We search 9 crystals that contain antimony for a minimum direct gap of 1.675 eV, within 0.060 eV, with one PW91 calculation in Quantum ESPRESSO per candidate. The calculations use structures previously relaxed with PBE. The known mean atomic mass of the candidates is as follows:

| candidate | mean atomic mass (u) |
|---|---|
| CoSb3 (Im-3) | 106.05 |
| Al2SbAs (R3m) | 62.66 |
| BaLa3Sb3S (P-6m2) | 118.93 |
| Al4GaIn2Sb7 (Imm2) | 89.97 |
| K3Sb (P6_3/mmc) | 59.76 |
| B4SbAsP2 (R3m) | 37.73 |
| Al4SbAsP2 (R3m) | 45.82 |
| Al4BiSb3 (P-4m2) | 85.27 |
| Li2BiSbF12 (P-1) | 35.79 |

The choice uses the trend found earlier for crystals that contain antimony: a higher mean atomic mass mostly comes with a smaller minimum direct gap.

The search begins with Al4SbAsP2, with a minimum direct gap of 0.589 eV.

Being too low, the result calls for a lower mean atomic mass. Li2BiSbF12, with 35.79 u, gives 2.884 eV.

A straight line through the last two results puts the target at a mean atomic mass of about 41.07 u. Of those left, B4SbAsP2 (37.73 u) comes nearest and gives 1.672 eV.

It is thus the crystal sought, identified after three runs.